Target: formation energy of -0.4599 eV/atom, within 0.0400 eV/atom, among 12 crystals that contain niobium. Method PBE, program GPAW, one candidate per run.

For reference, the volume per atom of each candidate, known from previous calculations, is tabulated here.

| candidate | structure | volume per atom (Å³) |
|---|---|---|
| NbWCN | P3m1 | 10.75 |
| HfNb2N3 | I4/mmm | 11.17 |
| NbNiRuSi2 | I-4m2 | 14.07 |
| HfNbGe2 | R-3m | 19.08 |
| TaNb3N4 | P-6m2 | 10.67 |
| Nb3Sb | Pm-3n | 18.45 |
| NbAg | CsCl type | 18.06 |
| TaNbP2 | C2 | 15.94 |
| NbNi2Ge | Pmmn | 13.58 |
| NbWMo2Si8 | I-4m2 | 13.92 |
| Hf5NbN6 | C2/m | 11.62 |
| NbVCO | R3m | 10.57 |

Among crystals that contain niobium, earlier results indicate that a larger volume per atom mostly goes with a higher formation energy. The choice of candidates was guided by this.

Starting with NbVCO, a formation energy of -1.2000 eV/atom is obtained. Since the result is too low, NbNiRuSi2 follows, its volume per atom being larger at 14.07 Å³. It gives -0.4835 eV/atom. This crystal is the one sought, and the search ends here.